This section reports on a search for the biaxial strain in the (0001) plane at which LaYO3 (P3m1) attains a density of 5.909 g/cm³, with a tolerance of 0.007 g/cm³. All runs use PBE in GPAW 26.7.0. It should be noted that results can be obtained only at 0, +1, +2 and +3 %.

The initial run was made at +1 % and produced 5.962 g/cm³. It is established that stretching a crystal usually lowers its density. Given that the value so far is too high, the next setting to examine is +3 %, and its result is 5.868 g/cm³.

A linear estimate from the last two results places the target at about +2.1 %. The run was made at +2 %, the closest setting available, and yielded 5.913 g/cm³. This lies within the tolerance of the target, and the search is concluded after three runs.